# Determination of the biaxial strain in the (11-20) plane at which Al2AsP (P3m1) attains a target volume per atom

The aim was to find the biaxial strain in the (11-20) plane for which the volume per atom of Al2AsP (P3m1) equals 22.4 Å³ to within 0.1 Å³. To this end, PBEsol calculations were run with VASP. Only the settings -2.4, -1.2, 0, +1.2 and +2.4 % can be used for the runs.

The first run, at 0 %, gave 21.6 Å³. So far the result is too low. It is known that stretching a crystal usually gives it more volume. Accordingly, +2.4 % is chosen as the next setting, and 22.4 Å³ is obtained. The tolerance is met, and the search is concluded with two runs in total.